### Screening of crystals that contain silver by density

Of 12 crystals that contain silver, the one whose density equals 4.96 g/cm³ to within 0.20 g/cm³ is to be identified. Calculations are done singly, with PET-MAD-S 1.6 using UPET. The candidates and their known values of the mean atomic mass are listed below.

```
candidate              mean atomic mass (u)
GaAg3 (R-3m)                             98
CdAg3 (P6_3/mmc)                        109
La4Cu2AgHgSb8 (I-42m)                   123
TaNbAg2O6 (R-3)                          59
Rb2AgPdF6 (I4/mmm)                       50
MgAgSb (half-Heusler)                    85
Al2CuAgS4 (I-4)                          44
AlAg (Pbcm)                              67
Cu2AgSb (F-43m)                          89
AgTe (zinc blende)                      118
SrAgAs (P6_3/mmc)                        90
AgPb3 (Cu3Au type)                      182
```

In earlier work on crystals that contain silver, crystals with a higher mean atomic mass have mostly shown a higher density. The next candidate is chosen with this in mind.

Starting with CdAg3, the result was 10.07 g/cm³. Too high. Following the rule of thumb, Al2CuAgS4 was chosen next for its lower mean atomic mass of 44 u, and it gave 3.71 g/cm³. The straight line through the two latest results met the target at a mean atomic mass of about 57 u, and TaNbAg2O6, at 59 u, was the nearest candidate left. It gave 8.08 g/cm³. Drawing a straight line through the previous two results pointed to a mean atomic mass of about 48 u. Among those left, Rb2AgPdF6 (50 u) was closest. Its result was 5.10 g/cm³. The result matches the target of 4.96 g/cm³, so this is the crystal that was looked for. The search took four runs.